## Adjusting biaxial strain in the (110) plane to obtain a given strain normal to the plane for Si2GeSn (P-4m2)

At which biaxial strain in the (110) plane does the strain normal to the plane of Si2GeSn (P-4m2) come to -0.4 %, within 0.1 %? I settle this with r2SCAN calculations in VASP. The protocol allows runs at -1, -0.5, +0.5 and +1 % and at no other settings.

My first calculation is at -1 %, with a result of 0.8 %.

So far the value is too high. It is known that a crystal that is stretched in a plane usually gets thinner across it. I therefore choose -0.5 % as the next setting and obtain 0.4 %.

From a straight line through the last two results, I expect the target near +0.50 %. At +0.5 %, the nearest setting I can use, the result is -0.4 %.

With this the target is met, and I close the search after three runs.